## Finding the biaxial strain in the (0001) plane that gives Zr3Mo2N5 (R-3m) a chosen mean nearest-neighbour distance

The task is to find the biaxial strain in the (0001) plane at which Zr3Mo2N5 (R-3m) has a mean nearest-neighbour distance of 2.205 Å. A deviation of 0.001 Å is allowed. Each run uses PBEsol in VASP. Settings in between cannot be run. The allowed settings are -1.5, -1, -0.5 and 0 %.

We start at 0 %. The result is 2.212 Å.
So far the result is too high. Since stretching a crystal usually moves its atoms apart, we move to −1 %. The result is 2.206 Å.
The value lies within the tolerance. We stop after two runs.